This brief records a search for the pressure that brings the lattice parameter c of Al4Ga2Sb3N3 (P3m1) to 24.790 Å, to within 0.020 Å, using r2SCAN+rVV10 as implemented in the unnamed plane-wave code. Calculations are available only at the following settings: 0, 0.5, 1, 1.5 and 2 GPa.

Starting at 2 GPa, the value obtained is 24.521 Å. At this stage the result is too low. It is known that pressure usually shortens the lattice parameters. The search therefore moves to 1.5 GPa, where the value is 24.606 Å.

A linear estimate from the last two results places the target near 0.42 GPa. At 0.5 GPa, the closest setting available, the value is 24.797 Å. With this result inside the tolerance, the search stops.